Our aim is to find the strain along [001] under uniaxial stress at which BaCaTi2O6 (P4/mmm) has a transverse strain of 0.27 %, within 0.05 %. To this end we carry out a series of PBEsol calculations in the unnamed code. Here the choice is limited: a run can be performed at -2, -1, +1 and +2 %, and at no other setting.

The first run, at −2 %, gives 0.49 %. We know that a crystal that is stretched in one direction usually shrinks across it. With the current value too high, this points us toward −1 %, and the run there gives 0.24 %.

That falls within the tolerance, so no further runs are needed, and the search is complete after two runs. To reach exactly 0.27 %, interpolation between the runs indicates a setting of about −1.12 %.